Using PBE in the unnamed plane-wave code, I calculate the band gap of 10 crystals with the fluorite structure one at a time until one gives 3.2 eV within 0.2 eV.

I list below the shortest interatomic distance of each candidate, as known from earlier calculations.

| candidate | shortest distance (Å) |
|---|---|
| ZrO2 | 2.21 |
| HfO2 | 2.21 |
| BeBr2 | 2.81 |
| MoS2 | 2.58 |
| TeO2 | 2.33 |
| TaGe2 | 2.72 |
| PbF2 | 2.60 |
| ZrSe2 | 2.86 |
| HfSi2 | 2.71 |
| SrF2 | 2.54 |

In earlier results for crystals with the fluorite structure, the band gap mostly falls as the shortest interatomic distance rises, so a larger shortest interatomic distance points to a smaller band gap. I picked candidates on that basis. The first candidate is TaGe2, with a band gap of 0.0 eV. The last result falls short, so I turn to TeO2, whose shortest interatomic distance of 2.33 Å is smaller. This gives 0.8 eV. To bring the value up, I pick ZrO2, with a smaller shortest interatomic distance (2.21 Å), and get 3.3 eV. This crystal meets the target of 3.2 eV, which ends the search.